# Finding a target shear modulus among crystals that contain titanium

We search 11 crystals that contain titanium for a shear modulus of 75.14 GPa, within 2.00 GPa, calculating one candidate at a time with PET-OMAD-S in UPET. Previous calculations supply the formation energy for all candidates, which the table shows.

| candidate | structure | formation energy (eV/atom) |
|---|---|---|
| TiNbCu6 | Pmm2 | -0.0208 |
| TiTaSiC3 | C222_1 | -0.0221 |
| Ti3Ta2Al11 | P4mm | -0.3481 |
| Ti3MoSi2Ge2 | Pmm2 | -0.4619 |
| Hf5TiMo2N4 | C2 | -1.1534 |
| Ti2Ir | I4/mcm | -0.5634 |
| HfTiSi2Ge2 | F222 | -0.5483 |
| Ti3Al4Pt | Pm | -0.5042 |
| Zr3Ti3C2N4 | Pmm2 | -1.6098 |
| Hf4TiTa5Si6 | P3 | -0.7124 |
| Ti5NbAl2C4 | P3m1 | -0.8136 |

The choice follows a trend seen in earlier results for crystals that contain titanium. Those with a higher formation energy mostly have a lower shear modulus.

1. We begin the search with Ti3MoSi2Ge2 and obtain 63.41 GPa.
2. The result falls short, so we pick Ti2Ir, whose formation energy is lower at -0.5634 eV/atom. We obtain 16.34 GPa.
3. Contrary to the rule of thumb, Ti2Ir takes us further from the target. Clearly, the formation energy is not all that counts. We need a higher value, so we choose Hf5TiMo2N4, with a lower formation energy of -1.1534 eV/atom. Its result is 93.49 GPa.
4. We need a lower value, so we choose Ti5NbAl2C4, with a higher formation energy of -0.8136 eV/atom. Its result is 114.85 GPa.
5. Against the rule of thumb, Ti5NbAl2C4 leaves us further from the target, which shows the limits of the formation energy as a guide. We need a lower value, so we choose Hf4TiTa5Si6, with a higher formation energy of -0.7124 eV/atom. Its result is 77.13 GPa.

This crystal meets the requirement, and we end the search.